### Finding a desired volume per atom among crystals that contain beryllium

This search covers 12 crystals that contain beryllium. We seek a volume per atom of 5.7 Å³ within 0.7 Å³. Each candidate is calculated in turn with PET-OMat-S in UPET.

The mean atomic mass is known for every candidate. It is listed below.

```
candidate    structure  mean atomic mass (u)
ZnBe2CdTe4          Cm                    88
TiBe12          I4/mmm                    12
BeCdSi2P4          I-4                    38
Ti8Mn4BeOs3      Pm-3m                    74
BeAu             P2_13                   103
BeO          rock salt                    13
BeAl2SiN4        I-42m                    18
Zn2BeTeS2         Imm2                    55
MgBe3Te4         P-43m                    70
Be2TeSe             Cm                    56
BeTe         rock salt                    68
ZrBeSi        P6_3/mmc                    43
```

Among crystals that contain beryllium, those with a higher mean atomic mass mostly have a larger volume per atom, according to earlier results. The search uses this trend.

The search begins with BeTe, which gives 19.3 Å³.

This is too high, so a crystal with a lower mean atomic mass is next: BeO, with 13 u. It gives 6.1 Å³.

This crystal is the one sought, and the search stops.